# Screening of crystals that contain germanium by band gap

A crystal with a band gap of 1.418 eV (tolerance 0.100 eV) is sought among 8 crystals that contain germanium. Each candidate is calculated in turn, using HSE06@PBE in GPAW. The calculations used structures previously relaxed with PBEsol.

Already available for all candidates is the mean atomic mass:

| candidate | structure | mean atomic mass (u) |
|---|---|---|
| HfGe3O8 | P2/m | 43.70 |
| ZrPtGe | half-Heusler | 119.64 |
| SiGe | Cc | 50.36 |
| Ag6WGeS8 | Pm | 72.51 |
| HfPtGe | half-Heusler | 148.73 |
| Hf3Si2Ge2SnO16 | Pmm2 | 46.32 |
| Hf2Ge3SnO9 | P3m1 | 55.84 |
| ZrSi2GeO8 | Imm2 | 29.00 |

In earlier results for crystals that contain germanium, the band gap is mostly smaller where the mean atomic mass is higher. This was taken as a guide for the search among crystals that contain germanium.

The search begins with ZrSi2GeO8, which gives 4.555 eV. To bring the value down, HfPtGe is calculated (mean atomic mass 148.73 u, higher): 1.386 eV. This result meets the target of 1.418 eV, so the crystal sought has been found, after two runs.